# Screening films that contain sulfur by electron affinity

Search over 13 films that contain sulfur for an electron affinity of 1.3 eV, within 0.1 eV. One PBEsol calculation per candidate, run in GPAW. The table lists the band gap of each candidate, taken from earlier calculations.

```
candidate,crystal structure,film,band gap (eV)
CsCSN(100),Pnma,11.9 Å,4.261
MgZnS2(001),–,"10 Å, Zn at the surface",0.377
Lu2S3(0001),R-3c,6.0 Å,1.656
BaSnS2(010),P2_1/c,12.1 Å,1.726
CdPb2SeS2(10-10),P-3m1,14.2 Å,0.750
ZrS2(100),Pca2_1,6.4 Å,1.127
Mg3Te2S(11-20),P-3m1,10.0 Å,0.509
SrS(001),–,"15 Å, Sr at the surface",2.351
BaNa2S2(11-20),P-3m1,6.8 Å,2.035
Ge3Te2S(010),Cm,6.1 Å,0.454
BaPbS2(11-20),R-3m,8.7 Å,1.922
Ga2GeS(110),I-42d,15.8 Å,0.874
PbS(001),rock salt,8.9 Å,0.837
```

In earlier results for films that contain sulfur, band gap and electron affinity mostly move in opposite directions: a larger band gap goes with a smaller electron affinity. The next candidate is chosen on that basis.

The first candidate is Lu2S3(0001). Its electron affinity comes out as 3.1 eV.

To bring the value down, SrS(001) is chosen for its larger band gap (2.351 eV). Result: 2.2 eV.

Too high, so a crystal with a larger band gap is next: CsCSN(100) (band gap 4.261 eV). It gives 1.3 eV.

This crystal is the one that was looked for, and the search ends.